At which strain along [001] under uniaxial stress does the transverse strain of Al2SiO5 (P-1) come to 0.769 %, within 0.070 %? r2SCAN calculations in VASP 6.6.1 were used to find out. Runs were restricted to -3, -1.5, +1.5 and +3 %.

A first calculation at +1.5 % returned -0.342 %. It was known that a crystal that is stretched in one direction usually shrinks across it. As the current value was too low, the search moved to -1.5 %, which gave 0.371 %. A straight line through the last two runs reached the target at about -3.2 %. The nearest available setting was -3 %, which gave 0.767 %. This satisfied the target value, 0.769 %, within the tolerance. The search was stopped after three runs.

A complete log of the runs, in order of execution, follows.

<table>
<tr><th>strain (%)</th><th>transverse strain (%)</th></tr>
<tr><td>1.5</td><td>-0.342</td></tr>
<tr><td>-1.5</td><td>0.371</td></tr>
<tr><td>-3</td><td>0.767</td></tr>
</table>